# Searching crystals that contain strontium for a target minimum direct gap

The minimum direct gap of 8 crystals that contain strontium is calculated one by one with TPSS in VASP until one comes within 0.10 eV of 2.05 eV.

The following table lists the formation energy of each candidate, taken from earlier calculations.

<table>
<tr><th>candidate</th><th>formation energy (eV/atom)</th></tr>
<tr><td>SrHfO3 (R-3c)</td><td>-3.4588</td></tr>
<tr><td>Sr3Hf2SnO9 (P4/mmm)</td><td>-3.0491</td></tr>
<tr><td>Cs2SrV4O12 (P4/mmm)</td><td>-2.4619</td></tr>
<tr><td>SrZnNF (P4/nmm)</td><td>-1.5502</td></tr>
<tr><td>Sr2HfTiO6 (Fm-3m)</td><td>-3.3179</td></tr>
<tr><td>Sr3Zr2SnO9 (P4/mmm)</td><td>-2.9831</td></tr>
<tr><td>Sr2PdO3 (Immm)</td><td>-2.1035</td></tr>
<tr><td>SrZrO3 (R-3c)</td><td>-3.3699</td></tr>
</table>

Since earlier results for crystals that contain strontium show that those with a higher formation energy mostly have a smaller minimum direct gap, the formation energy of each candidate offered a guide to where its minimum direct gap would lie.

The first candidate is Sr3Hf2SnO9, and its minimum direct gap comes out as 3.41 eV.

With the value too high, a candidate with a higher formation energy follows. Sr2PdO3, whose formation energy is -2.1035 eV/atom, gives 0.64 eV.

According to a straight line through the last two results, a formation energy of about -2.5848 eV/atom should meet the target. The closest of the remaining crystals is Cs2SrV4O12, with -2.4619 eV/atom, which gives 2.62 eV.

For reference, the formation energy sought lies in the interval from -2.4619 eV/atom to -2.1035 eV/atom, as follows from the results so far and the rule used to choose candidates. The untried candidates all lie outside this interval. The search therefore closes without a match, and the closest computed value is 2.62 eV, for Cs2SrV4O12.